Using PBEsol in ABINIT, we look for the pressure at which LuNbO4 (P-4m2) has a lattice parameter a of 3.505 Å, give or take 0.004 Å. The workflow supports runs at 0, 5, 10 and 20 GPa and at no other settings.

We start at 0 GPa, which gives 3.548 Å. With the value too high at this point, the physics helps: pressure usually shortens the lattice parameters. Following that, the next setting is 10 GPa, which gave 3.505 Å. That is inside the tolerance for a target of 3.505 Å, so we stop after two runs.